The search covers 11 crystals that contain lanthanum. Target: a formation energy of -3.00 eV/atom, tolerance 0.10 eV/atom. Each candidate is calculated separately with PBEsol in VASP. For each candidate, volume per atom is already available from earlier calculations:

| candidate | structure | volume per atom (Å³) |
|---|---|---|
| LaYAl2O6 | R-3 | 10.43 |
| LaRu3SiSb | P-6m2 | 18.06 |
| BaLaNi2S6 | Fm-3m | 18.53 |
| LaGaSb2 | C222_1 | 26.81 |
| La2Ru6Si3Ge | P-6m2 | 16.53 |
| La2TiMnO6 | P4/mmm | 11.58 |
| LaLuIn2O6 | R32 | 13.46 |
| LaScO3 | R3c | 13.19 |
| LaP3O8 | Cm | 12.16 |
| Li3La3Si4 | Amm2 | 22.08 |
| BaLaAlO4 | I4mm | 13.32 |

Earlier results for crystals that contain lanthanum show that a larger volume per atom mostly goes with a higher formation energy. This guides the choice among crystals that contain lanthanum.

First run: LaRu3SiSb, giving -0.43 eV/atom. Since the value exceeds the target, LaYAl2O6 is chosen next for its smaller volume per atom of 10.43 Å³. Result: -3.44 eV/atom. From a straight line through the two latest results, the target corresponds to a volume per atom of about 11.55 Å³. The next candidate is La2TiMnO6, at 11.58 Å³, with a result of -3.03 eV/atom. This is the crystal sought, and the search ends.